### A target effective electron mass in crystals that contain tin

So we have 10 crystals that contain tin to pick from. Target effective electron mass: 0.25 mₑ, tolerance 0.02 mₑ. Calculations are rev-vdW-DF2 in CP2K, one crystal at a time. We didn't relax the structures in this step. They'd been relaxed with PBEsol before. We already know the minimum direct gap of each candidate from earlier calculations. Here they are.

```
candidate   structure  minimum direct gap (eV)
HfSnO4         P2_1/m                     2.72
GeSn5N8            Pm                     0.43
Si4SnC5          P3m1                     2.51
Mg2Sn2SeS3         Pm                     0.66
ZnSn2F6          Immm                     3.22
ZrSn2N4           R3m                     1.13
Si2SnO6            C2                     3.70
Li2CdSnS4      Pmn2_1                     2.01
HfSnS4           Imma                     0.33
MgSnN2           R-3m                     1.99
```

We look at earlier results for crystals that contain tin. Those with a larger minimum direct gap mostly show a larger effective electron mass. So we choose with that in mind.

For Si4SnC5, the effective electron mass is 0.39 mₑ. That's our starting point. That's above the target. We go for a smaller minimum direct gap: ZrSn2N4, with 1.13 eV. Result: 0.18 mₑ. Draw a straight line through the last two results. Target at a minimum direct gap of about 1.59 eV. So we take MgSnN2, whose minimum direct gap is 1.99 eV. That gives 0.16 mₑ. With MgSnN2 we drifted away from the target. So there's more to it than the minimum direct gap. Let's continue. Since that is too low, we choose Li2CdSnS4, with a larger minimum direct gap of 2.01 eV, and obtain 0.26 mₑ. That is close enough to 0.25 mₑ. We are done after four runs.